Which of 9 crystals that contain scandium has a density of 5.357 g/cm³, within 0.070 g/cm³? The density is calculated for one candidate at a time. The calculations use r2SCAN-L in VASP. For each candidate, the mean atomic mass is known in advance. It is shown below.

| candidate | structure | mean atomic mass (u) |
|---|---|---|
| Sc2CdO4 | R3m | 38 |
| Sc3GaO | Pm-3m | 44 |
| Sc3AlO | Pm-3m | 36 |
| MgScZn2 | Heusler | 50 |
| LuSc3N4 | P-43m | 46 |
| ScNbO4 | P2/c | 34 |
| MgScAg2 | Heusler | 71 |
| MgScAu2 | Heusler | 116 |
| ScBiS2 | C2/c | 80 |

Earlier results cover crystals that contain scandium. In them, the density is mostly higher where the mean atomic mass is higher. This helps decide which candidate to try. Sc2CdO4 is calculated first. The result is 4.715 g/cm³. The value is too low. The next crystal, LuSc3N4, has a higher mean atomic mass: 46 u. It gives 5.057 g/cm³. A linear estimate from the last two results gives a mean atomic mass of about 53 u. MgScZn2 is nearest among those left. Its mean atomic mass is 50 u, and it gives 4.769 g/cm³. MgScZn2 shows the limits of the guide. Its result is further from the target. The mean atomic mass does not explain everything. The search goes on. With the result too low, we turn to ScBiS2, which has a higher mean atomic mass (80 u). Result: 5.346 g/cm³. The search ends here. This crystal is the one sought.